**Search among films with (11-20) faces for a wanted density of states near the Fermi level**

Aim: among 15 films with (11-20) faces, find one with a density of states near the Fermi level of 0.667 states/eV per atom, within 0.040 states/eV per atom. Candidates are calculated one by one with PBEsol in the unnamed plane-wave code. Earlier calculations give the following mean nearest-neighbour distance for the candidates.

| candidate | crystal structure | film | mean nearest-neighbour distance (Å) |
|---|---|---|---|
| TaSiC2(11-20) | R3m | 8.0 Å | 1.9014 |
| Sc4GaPt3(11-20) | R-3m | 4.6 Å | 2.6512 |
| Ta7Si2C5(11-20) | – | 11 Å, Si at the surface | 2.2687 |
| Sc3S2(11-20) | R-3m | 7.1 Å | 2.4643 |
| SrPdP(11-20) | P6_3/mmc | 8.2 Å | 2.5733 |
| VGe2(11-20) | P6_222 | 6.3 Å | 2.5239 |
| Al2InAsN2(11-20) | P3m1 | 8.7 Å | 2.0043 |
| Co2NiPd(11-20) | R-3m | 6.4 Å | 2.3840 |
| InCuO2(11-20) | P3m1 | 8.6 Å | 1.9750 |
| MgMnMo2N4(11-20) | P-3m1 | 4.3 Å | 1.9665 |
| Nb2SbC(11-20) | P6_3/mmc | 5.0 Å | 2.2921 |
| La2Al2I(11-20) | P6_3/mmc | 4.4 Å | 2.9270 |
| Th3In4Hg2(11-20) | – | 7 Å, In at the surface | 3.0158 |
| CoPt(11-20) | WC type | 8.0 Å | 2.4653 |
| FeCo5(11-20) | P-6m2 | 6.1 Å | 2.3725 |

Among films with (11-20) faces, those with a larger mean nearest-neighbour distance have mostly had a higher density of states near the Fermi level in earlier results. The choice follows this trend. Starting with CoPt(11-20), the density of states near the Fermi level comes out as 1.337 states/eV per atom. The result is too high. The next candidate is MgMnMo2N4(11-20), with a smaller mean nearest-neighbour distance of 1.9665 Å. It gives 0.566 states/eV per atom. A straight line through the last two results puts the target at a mean nearest-neighbour distance of about 2.0318 Å. Nearest among those left: Al2InAsN2(11-20) (2.0043 Å), giving 0.066 states/eV per atom. The result for Al2InAsN2(11-20) moved away from the target, against the rule of thumb. The mean nearest-neighbour distance is not all that counts. Being below the target, this result points to a crystal with a larger mean nearest-neighbour distance. Sc3S2(11-20), whose mean nearest-neighbour distance is 2.4643 Å, gives 0.933 states/eV per atom. From a linear estimate the target lies at a mean nearest-neighbour distance of about 2.3232 Å. Nb2SbC(11-20), with 2.2921 Å, comes nearest of those left and gives 0.693 states/eV per atom. That matches the target within tolerance. The search ends with this crystal.